An elastic constant C12 of 29 GPa, within 3 GPa, is sought among 12 crystals that contain sodium. For this purpose, the candidates are calculated individually with UPET 0.3.1 at the PET-MAD-S 1.6 level. Earlier calculations provide the volume per atom of every candidate, as summarised in the table below.

```
candidate   structure  volume per atom (Å³)
NaSr2SiI         P4mm                 42.10
Na2NCl          P-6m2                 18.95
RbNaF2         P4/mmm                 18.59
Na2Be2SbAs      P-6m2                 20.93
NaScW2O8          I-4                 11.69
Cs2NaScCl6      Fm-3m                 28.89
NaAgF2           P3m1                 13.36
Na2InBr2Cl       P3m1                 28.05
K2Na3I5        I4/mmm                 37.76
NaCu2SbS4       I-42m                 21.65
NaLiTaVO6          R3                 10.62
Na2BrN          P-6m2                 21.24
```

In earlier results for crystals that contain sodium, the volume per atom and the elastic constant C12 mostly change in opposite directions. This relation, limited to crystals that contain sodium, served as a guide in the search.

1. For RbNaF2, the first candidate, the elastic constant C12 is calculated to be 33 GPa.
2. As the value exceeds the target, a candidate with a larger volume per atom is chosen, namely Na2BrN (21.24 Å³), which yields 30 GPa.

As this value lies within the tolerance of the target, the search among the crystals was concluded with this candidate.